**Biaxial strain in the (0001) plane as a route to a target minimum direct gap in La2SnPbO6 (R-3)**

At which biaxial strain in the (0001) plane does the minimum direct gap of La2SnPbO6 (R-3) reach 2.84 eV, within 0.01 eV? Calculations with PBE in Elk answer this. The crystal structures were relaxed beforehand with PBEsol. Runs can only be done at -1, 0, +1 and +2 %.

Starting at 0 %, the calculation gives 2.94 eV. This is above the target, and one run cannot tell which way to move. A second run at +1 % gives 2.84 eV. That meets the target within the tolerance, so the search finishes with two runs.